The task is to find the share of Ir replaced by Pd that brings the density of states near the Fermi level of Co3Ir (P-6m2) to 0.752 states/eV per atom, within 0.004 states/eV per atom. Each run is an r2SCAN calculation in the unnamed code. The crystal structures were relaxed beforehand with PBEsol. Runs are available only at 0, 25, 50, 75 and 100 %.

The first run, at 25 %, gives 0.821 states/eV per atom.

Too high so far. We cannot yet tell which way to move. The second run, at 75 %, yields 0.767 states/eV per atom.

By a linear estimate, the target lies at about 89 %. The nearest setting available is 100 %, which yields 0.751 states/eV per atom.

This meets the target within the tolerance. The search took three runs.